The question was at which biaxial strain in the (001) plane the mean nearest-neighbour distance of SnSeS (Cm) reached 2.621 Å, within 0.002 Å. It was answered with PBE+D3(BJ) calculations in VASP. Runs were available for -1.6, -0.8, 0, +0.8 and +1.6 %, and only for these.

At 0 %, the starting point, the result was 2.638 Å. -0.8 % was run next and gave 2.630 Å. It lay on the side indicated by physics, since stretching a crystal usually moves its atoms apart and the value so far had been too high. The straight line through the last two points crossed the target at about -1.70 %. At -1.6 %, the nearest setting, the result was 2.621 Å. Since this met the target within the tolerance, the search was complete after three runs.